**Finding the pressure that gives Hg2PbP2 (P-4m2) a chosen volume per atom**

Below, the pressure is varied for Hg2PbP2 (P-4m2) until its volume per atom lies within 0.100 Å³ of 22.988 Å³. The calculations were done in the unnamed code with PBE. Results can be looked up for the settings 0, 1.5, 3 and 6 GPa, but not for any intermediate setting.

A first calculation at 0 GPa yields 24.098 Å³. At this point the result is too high. It is known that pressure lowers the volume per atom. The search therefore continues with 1.5 GPa, and the value becomes 23.476 Å³. Drawing a straight line through the last two results, we expect the target at about 2.7 GPa. The run at 3 GPa, the nearest setting we can use, gives 22.953 Å³. With this result the target of 22.988 Å³ is met, and the search ends.

For reference, all of these runs are collected in the following table, in the order they were carried out.

```
pressure (GPa)  volume per atom (Å³)
0                             24.098
1.5                           23.476
3                             22.953
```